**Finding the biaxial strain in the (0001) plane that gives Hf2Ti2AlN3 (P6_3/mmc) a wanted volume per atom**

Using r2SCAN in VASP 6.6.1, the volume per atom of Hf2Ti2AlN3 (P6_3/mmc) is calculated at several values of the biaxial strain in the (0001) plane until it comes to 12.336 Å³, within 0.030 Å³. The calculations are limited to -2, -1, 0, +1 and +2 %, and no other settings are possible.

The first run, at 0 %, gives 12.483 Å³.

Current value: too high. Because stretching a crystal usually gives it more volume, the search moves toward −1 %. Result: 12.317 Å³.

That is close enough to the target 12.336 Å³, and the search ends after two runs.

If the runs are interpolated, the value 12.336 Å³ is reached at roughly −0.89 %.